Among 13 crystals that contain aluminium, which one has a mean nearest-neighbour distance of 2.7075 Å, within 0.0200 Å? I find out with PBEsol calculations in VASP, one crystal at a time.

For each candidate I already have the mean atomic mass, shown in the table below.

```
candidate,mean atomic mass (u)
AlTc2 (I4/mmm),74
Al3As2P (P6_3mc),44
Ta2NbAl6 (C222),69
LaTiAl2O6 (P4/mmm),34
ZrAl2 (P6/mmm),48
AlGa2InS6 (R3),47
Al3Cu (P4/mmm),36
AlFePdRh (Pmmm),73
Sc4AlInN6 (Pm),34
AlNi3 (Pmmn),51
Al3In3As2P4 (Cm),58
Al3Ga2In2As7 (I-4m2),70
TiAlCoCu (P4mm),49
```

In earlier results for crystals that contain aluminium, the mean atomic mass and the mean nearest-neighbour distance mostly rise together: a higher mean atomic mass usually means a larger mean nearest-neighbour distance. I let this guide the search.

1. Starting with TiAlCoCu, I find 2.4948 Å.
2. The result is below the target. I therefore choose Ta2NbAl6, with a higher mean atomic mass of 69 u, and get 2.7045 Å.

With this result I have found the crystal I was looking for.